## Pressure needed for a given lattice parameter a in LaN (rock salt)

The lattice parameter a of LaN (rock salt) is to be brought to 5.2455 Å, within 0.0070 Å, by varying the pressure. Each run is a MACE-MPA-0 calculation in MACE 0.3.16. Only the settings 0, 3, 6 and 9 GPa are available for runs.

A first run at 0 GPa yields 5.3009 Å. So far the value is too high, and pressure usually shortens the lattice parameters. Hence the next run uses 6 GPa. Result: 5.2249 Å.

A straight line through the last two runs reaches the target at about 4.4 GPa. The nearest available setting is 3 GPa, which gives 5.2607 Å. The target 5.2455 Å lies between the results of the neighbouring settings 3 GPa and 6 GPa, yet both miss the tolerance. Closest: 3 GPa, giving 5.2607 Å. Linear interpolation puts the target at about 4.3 GPa.

Every run made so far is collected below, earliest first.

| pressure (GPa) | a (Å) |
|---|---|
| 0 | 5.3009 |
| 6 | 5.2249 |
| 3 | 5.2607 |